For InAuI4 (C2/m), we vary the pressure until the lattice parameter a matches 13.5042 Å to within 0.0300 Å, calculated with MACE-MPA-0+D3(BJ) in MACE. Only the settings 0, 1, 2, 3 and 4 GPa are admissible for the calculations.

We start at 2 GPa and obtain 12.9864 Å. 1 GPa is chosen next because the value is too low and pressure usually shortens the lattice parameters. This run gives 13.1249 Å. The step was too small, though correctly directed. The next run, at 0 GPa, gives 13.5085 Å. The search is complete after three runs, since this value matches the target within the tolerance.